To locate the biaxial strain in the (100) plane at which Cr2TeSe (Amm2) attains a density of 6.77 g/cm³ within 0.01 g/cm³, we performed PBEsol calculations in the unnamed code at several settings. The setup permits computations at -2.25, -1.5, -0.75 and 0 %, and no further settings are included in the series.

The search opens with a run at 0 %, which gives 6.69 g/cm³.

As the current result is too low and stretching a crystal usually lowers its density, the search continues on the side this indicates, with -0.75 %. That run gives 6.73 g/cm³.

A linear estimate based on the two latest runs puts the target near -1.50 %. Running at -1.5 %, the nearest available setting, we obtain 6.77 g/cm³.

At -1.5 % the result of 6.77 g/cm³ satisfies the target of 6.77 g/cm³, and no further runs are needed. In total, three runs were made.